### Identifying a crystal with a given ionisation energy among films with (100) faces

The target is an ionisation energy of 9.979 eV ± 0.200 eV. Among 17 films with (100) faces, candidates are calculated one by one using HSEsol (VASP 6.6.1). Structural relaxation was performed with PBEsol before the property calculations. Previously calculated band gaps for all candidates are as follows.

```
candidate	crystal structure	film	band gap (eV)
Zn3Hg3Se4S2(100)	–	11 Å, S at the surface	1.8
Si2Sn(100)	I4_1/amd	6.1 Å, H-capped	1.5
LiCuS2(100)	Pnnm	11.7 Å	1.1
GaInS2(100)	Pmn2_1	5.7 Å	1.3
SiO2(100)	rutile	18.9 Å	6.5
In2PN(100)	–	8 Å, P at the surface	1.6
Al3Ga2As3P2(100)	Imm2	7.9 Å	1.7
ZrTiO4(100)	I-4m2	5.8 Å	4.2
TiO2(100)	P4_2/mnm	13.8 Å	3.7
ZrO2(100)	P4_2/nmc	7.2 Å	5.0
LiCuBr2(100)	Pmn2_1	8.0 Å	3.7
MgFeF4(100)	Cmmm	10.0 Å	2.2
Al2AsP(100)	Pmn2_1	9.9 Å	1.5
Si5Ge(100)	Imm2	5.8 Å, H-capped	2.1
Ag2Se(100)	P2_12_12_1	9.0 Å	1.7
SiGeO4(100)	P-42_1m	6.5 Å	4.8
Bi2SeO2(100)	I4/mmm	7.7 Å	2.1
```

Previous results for films with (100) faces establish a tendency for the ionisation energy to be higher where the band gap is larger. The search makes use of this. The search starts with Al2AsP(100): 6.040 eV. The value falls short of the target. ZrO2(100), whose band gap is larger at 5.0 eV, is calculated next. It gives 6.978 eV. The last value lies below the target. Moving to a larger band gap, SiO2(100) (6.5 eV) is calculated, and 9.958 eV is obtained. This is the crystal that was sought, and the search ends.